### Finding the biaxial strain in the (001) plane that gives LaNbO4 (I4_1/a) the wanted volume per atom

At what biaxial strain in the (001) plane does the volume per atom of LaNbO4 (I4_1/a) come to 14.307 Å³, within 0.009 Å³? This is settled by calculations with UPET using PET-OMAD-S. In practice this question can only be addressed at -0.75, 0, +0.75 and +1.5 %, since these are the only settings at which runs are possible.

The opening run is made at 0 % and returns 14.237 Å³. The result so far was too low, and since stretching a crystal usually gives it more volume, the next run used +1.5 %, which gave 14.323 Å³. The values at 0 % and +1.5 % fall on either side of the target, which leads to a calculation at +0.75 % between them, with the result 14.280 Å³. The target of 14.307 Å³ falls between the results for +0.75 % and +1.5 %, two neighbouring settings, and since neither is within the tolerance, the search concluded without a match. The closest result is that of +1.5 %, at 14.323 Å³, while a straight line between the two points meets the target at about +1.22 %.

For reference, the table below lists every run discussed so far, arranged in the sequence in which it was performed.

```json
[
  {"strain (%)": 0, "volume per atom (Å³)": 14.237},
  {"strain (%)": 1.5, "volume per atom (Å³)": 14.323},
  {"strain (%)": 0.75, "volume per atom (Å³)": 14.280}
]
```